### Search over biaxial strain in the (001) plane for a given mean nearest-neighbour distance of Rh (fcc)

The question addressed here is at which biaxial strain in the (001) plane the mean nearest-neighbour distance of Rh (fcc) comes to 2.649 Å, allowing a deviation of 0.002 Å. Calculations with r2SCAN, run in the unnamed code, are used to answer it. Calculations in this data set can be run only at -1.5, -0.75, 0, +0.75 and +1.5 %, and no intermediate settings are available.

The search begins at 0 %, where the result is 2.688 Å. The value so far was too high, and since stretching a crystal usually moves its atoms apart, the search moved to -1.5 %, which gave 2.648 Å. As this lies within the tolerance of the target, the search ended at this point.